We searched for the biaxial strain in the (0001) plane that gave Ta2NbN3 (P-6) a mean nearest-neighbour distance of 2.0839 Å, within 0.0010 Å. The calculations used SevenNet-l3i5 in SevenNet 0.13.0. Runs were possible only at -1, -0.5, 0, +0.5 and +1 %.

The first run was at 0 %. It gave 2.0932 Å. Stretching a crystal usually moves its atoms apart. The value so far was too high, so this fixed the side to search. We ran -0.5 % and obtained 2.0883 Å.

Fitting a straight line to the last two points gave about -0.95 %. At -1 %, the nearest available setting, the value was 2.0835 Å. This lay within the tolerance of the target, so we stopped.